Runs with LDA in CP2K are used to find the pressure at which PbTe (rock salt) reaches a density of 8.77 g/cm³. A deviation of up to 0.02 g/cm³ is accepted. Calculations are available only at 0, 0.5, 1, 1.5 and 2 GPa.

Run 1 is at 0 GPa and gives 8.67 g/cm³. A result that is too low calls for a change of setting. The change is chosen because pressure raises the density. 0.5 GPa is taken next. It yields 8.76 g/cm³. This value is close enough to the target. The search is complete.